For Co7Cu2Ag3 (P3m1), the pressure is sought at which the density comes to 9.745 g/cm³, within 0.030 g/cm³. Each run is a calculation with PBEsol in VASP 6.6.1. The set of settings at which calculations were possible is limited to 0, 2.5, 5 and 10 GPa.

At 5 GPa, the initial run yields 10.008 g/cm³. The value obtained so far is too high. Since pressure raises the density, the next run uses 2.5 GPa, which gives 9.879 g/cm³.

A straight line through the last two results reaches the target at about −0.1 GPa. The nearest available setting is 0 GPa, which gives 9.744 g/cm³. The result is therefore within the tolerance, and the search concludes.